I looked for the biaxial strain in the (100) plane at which the mean nearest-neighbour distance of Si3Ge3N8 (Pm) hits 1.756 Å (tolerance 0.001 Å), using PBEsol in VASP 6.6.1. Runs are only available at -1.5, -1, -0.5 and 0 %.

Starting at 0 %: 1.762 Å.
So far the result is too high. Because stretching a crystal usually moves its atoms apart, the setting moves to −1 %, which gives 1.756 Å.
That meets the target of 1.756 Å within the tolerance, so no further runs are needed.